Target: mean nearest-neighbour distance of CsLuC2O6 (C2/c) equal to 1.537 Å within 0.002 Å, varying pressure. Method MS2, code VASP. There are no runs outside 0, 5, 10 and 20 GPa, so intermediate settings cannot be checked.

The initial calculation at 0 GPa gives 1.546 Å.

The last value is too high, and pressure usually brings the atoms closer together. The next setting is therefore 5 GPa, with a result of 1.536 Å. The target was 1.537 Å, and this result is within the tolerance, which ends the search.